### Search of crystals of space group C2/m for a target maximum zone-centre phonon frequency without LO shift

Objective: identify which of 12 crystals of space group C2/m has a maximum zone-centre phonon frequency without LO shift of 797.2 cm⁻¹, within 20.0 cm⁻¹. The maximum zone-centre phonon frequency without LO shift is calculated with SevenNet-0 in SevenNet 0.13.0, one candidate at a time. For each candidate, volume per atom is already available from earlier calculations:

| candidate | volume per atom (Å³) |
|---|---|
| CoRh | 12.577 |
| La4GaCuO8 | 14.266 |
| Rb2CuAuO2 | 26.028 |
| Al4SnO8 | 10.882 |
| LaScCu2O4 | 15.631 |
| Al4SiO8 | 9.805 |
| Zn6Te5Se | 23.238 |
| Hf5NbN6 | 11.630 |
| CoW7 | 15.647 |
| Cr5W2 | 13.057 |
| Zr2HfTi3N6 | 10.886 |
| Zr3Hf2O10 | 11.178 |

The choice of candidate follows a trend seen in earlier results for crystals of space group C2/m. There, a larger volume per atom mostly comes with a lower maximum zone-centre phonon frequency without LO shift.

Zr3Hf2O10 is calculated first. Its maximum zone-centre phonon frequency without LO shift is 627.0 cm⁻¹. The last value is too low. Moving to a smaller volume per atom, the next candidate is Al4SiO8, with 9.805 Å³. It gives 890.3 cm⁻¹. Joining the last two results by a straight line gives a volume per atom of roughly 10.290 Å³ for the target. The closest candidate left is Al4SnO8, with 10.882 Å³. It gives 787.0 cm⁻¹. This is the crystal sought, and the search ends.